Looking among 12 films that contain scandium for an ionisation energy of 3.549 eV within 0.100 eV. Ionisation energy is calculated for one candidate at a time, with PBEsol in VASP 6.6.1. From earlier calculations, the candidates have the following band gaps.

| candidate | crystal structure | film | band gap (eV) |
|---|---|---|---|
| Sc2Al3N5(001) | – | 10 Å, Sc at the surface | 0.298 |
| ScAlIn2N4(11-20) | – | 7 Å, Al at the surface | 1.396 |
| Ba9Sc2GaN9(0001) | – | 8 Å, Sc at the surface | 0.372 |
| ScAlIn2As4(11-20) | P3m1 | 8.4 Å | 1.212 |
| Sc2AlInN4(010) | Cm | 7.8 Å | 0.500 |
| CuScO2(10-10) | R-3m | 5.5 Å | 0.890 |
| ScAl2Ga3N6(10-10) | P31m | 9.7 Å | 2.276 |
| Sc3GaIn2N6(010) | C2/m | 9.6 Å | 0.678 |
| ScAl3N4(010) | Cm | 6.4 Å | 2.547 |
| Li2ScBiS4(010) | C2/m | 9.4 Å | 1.210 |
| ScGa2InO6(10-10) | P-3m1 | 8.6 Å | 1.850 |
| YScAlN3(11-20) | P3m1 | 9.5 Å | 0.905 |

Among films that contain scandium, a larger band gap has mostly gone with a higher ionisation energy in earlier results. The choice follows this.

Start with ScAl2Ga3N6(10-10). Its ionisation energy is 5.994 eV. This is too high, so a crystal with a smaller band gap is taken next: YScAlN3(11-20), whose band gap is 0.905 eV. It gives 3.206 eV. The last two results, joined by a straight line, reach the target at a band gap of approximately 1.074 eV. The next candidate is therefore Li2ScBiS4(010) (1.210 eV), giving 5.122 eV. The search ended without a match after three runs. From the results so far and the search rule, the wanted crystal should have a band gap between 0.905 eV and 1.210 eV, but no untried candidate falls in that range. The closest result was that of YScAlN3(11-20), at 3.206 eV.